# Searching over strain along [1-100] under uniaxial stress for a target volume per atom in Si2GeSn (R3m)

The task is to find the strain along [1-100] under uniaxial stress at which Si2GeSn (R3m) has a volume per atom of 24.473 Å³. A result within 0.020 Å³ counts. We use PBEsol in GPAW. Our choice is limited to 0, +0.8, +1.6 and +2.4 %. Any other setting is outside what we can compute.

The first run is at 0 %. It gives 24.161 Å³. Physics tells us that stretching a crystal usually gives it more volume. The value is too low, so we step to +0.8 %. The result is 24.264 Å³. Draw a straight line through the last two runs. It reaches the target at about +2.42 %. The nearest available setting is +2.4 %. It gives 24.478 Å³. This is within the tolerance, and the search ends. In total we made three runs.